## On the pressure required for a given mean nearest-neighbour distance of BaSr2Hf4PbO12 (I4/mmm)

Calculations with PBE, performed in Quantum ESPRESSO 7.5, are used to determine the pressure at which BaSr2Hf4PbO12 (I4/mmm) attains a mean nearest-neighbour distance of 2.208 Å, to within 0.003 Å. The set of settings at which calculations were possible is limited to 0, 5, 10 and 15 GPa.

The first calculation, at 0 GPa, gives 2.246 Å.

Given that the present result is too high, and given that pressure usually brings the atoms closer together, the appropriate next setting is 10 GPa. It gives 2.206 Å. The target is thus reached within the tolerance, and the search ends here.